### Screening crystals of four elements for a chosen maximum zone-centre phonon frequency without LO shift

Which of 11 crystals of four elements has a maximum zone-centre phonon frequency without LO shift of 838.1 cm⁻¹, within 30.0 cm⁻¹? To answer this, we calculate the maximum zone-centre phonon frequency without LO shift of one candidate after another with HISS in the unnamed code. The table below lists the bulk modulus of the candidates, as obtained in earlier calculations.

| candidate | structure | bulk modulus (GPa) |
|---|---|---|
| Zn2AlAuTe4 | I-42m | 55.0 |
| NaZn2AlTe4 | I-42m | 41.0 |
| HfMnIrGe | F-43m | 228.6 |
| Mg2GaAgTe4 | I-42m | 42.2 |
| Al2Cu2SeS3 | C2 | 80.3 |
| Ti2SiGeO8 | I-4m2 | 266.0 |
| Mg2AlAgSe4 | I-42m | 54.5 |
| HfTa2SiC4 | P3m1 | 204.2 |
| SiGeSn2O8 | I-4m2 | 246.1 |
| HfZn2SiO6 | R3 | 239.5 |
| NiCuPd4Sn2 | Pmmm | 157.9 |

Among crystals of four elements, a higher bulk modulus has mostly gone together with a higher maximum zone-centre phonon frequency without LO shift in earlier results. We use this tendency to choose among the candidates.

For Ti2SiGeO8, the first candidate, the maximum zone-centre phonon frequency without LO shift is found to be 1021.9 cm⁻¹. The result exceeds the target. We therefore turn to HfTa2SiC4, whose bulk modulus is lower at 204.2 GPa, and obtain 754.6 cm⁻¹. A linear estimate from the last two results places the target near a bulk modulus of 223.5 GPa. The closest remaining candidate is HfMnIrGe, with 228.6 GPa. It yields 258.0 cm⁻¹. The result for HfMnIrGe does not follow the expected tendency, moving away from the target. We conclude that the bulk modulus is not all that counts and carry on. Since the value is too low, the next candidate should have a higher bulk modulus. We choose SiGeSn2O8 (246.1 GPa), which gives 997.5 cm⁻¹. A straight line through the last two results puts the target at a bulk modulus of about 242.3 GPa. Of the remaining candidates, HfZn2SiO6 comes nearest (239.5 GPa), and it gives 840.6 cm⁻¹. This meets the requirement, and the search is complete after five runs.